Calculations with HSE06@PBE in GPAW 26.7.0 were run one candidate at a time to find which of 11 crystals that contain sulfur had a minimum direct gap of 1.3 eV, within 0.1 eV. The crystal structures had been relaxed beforehand with r2SCAN+D3(BJ).

For all candidates, the mean atomic mass was available in advance, as listed in the following table.

| candidate | structure | mean atomic mass (u) |
|---|---|---|
| Sn5Se7S3 | P3m1 | 82.8 |
| HfSn3S8 | P-3m1 | 65.9 |
| SnSeS | C2/m | 76.6 |
| WMo3Se2S6 | Pmm2 | 68.5 |
| Bi3SbTeSe3S2 | Cm | 117.7 |
| Zr3HfS8 | C2/m | 59.1 |
| Sn2Se3S | Pc | 84.4 |
| WSeS | C2/m | 98.3 |
| Al8Se5S3 | P3m1 | 44.2 |
| W2TeSe2S | P3m1 | 114.2 |
| Ga4TeSe2S | P3m1 | 74.6 |

Previous results for crystals that contain sulfur pointed to a smaller minimum direct gap in those with a higher mean atomic mass, and this served as the guide for the search.

Al8Se5S3 was taken first, and its minimum direct gap came out at 3.1 eV. The result was above the target, and we moved to a higher mean atomic mass with W2TeSe2S (114.2 u), which gave 1.2 eV. This was the crystal we had been looking for, and the search ended there.